Selecting one of the crystals that contain silicon by its effective electron mass

The search covered 12 crystals that contain silicon, and the aim was an effective electron mass of 0.263 mₑ, within 0.040 mₑ. The effective electron mass was obtained for each candidate in turn with PBEsol in GPAW 26.7.0.

Values of the band gap, known for each candidate from earlier work, are given in the table below.

```
candidate            band gap (eV)
SiGeP2O (P2_1)               0.924
HfSi2PbO8 (P3)               1.878
ZrSi2GeN4O2 (P1)             3.305
Ti4PdPt3Si4 (P-43m)          0.878
Mg4SiGe2SnO12 (P1)           0.663
ZnCd3Si2Ge2O12 (P1)          1.992
ZrSiN2O (Cm)                 2.765
ZnCdSi2S6 (R3)               1.397
Cs2SiCl3F3 (Fmm2)            4.640
MgAg2SiTe4 (I-4)             0.827
Si7GeC8 (F-43m)              1.333
Si2SnN4 (Pm)                 2.079
```

Earlier results for crystals that contain silicon had shown that those with a larger band gap mostly had a larger effective electron mass, and this guided the choice. The first candidate was SiGeP2O, whose effective electron mass came out at 0.355 mₑ. The result exceeded the target, and a candidate with a smaller band gap was chosen, Mg4SiGe2SnO12 at 0.663 eV. This gave 0.285 mₑ. The crystal examined last was accordingly the one being looked for.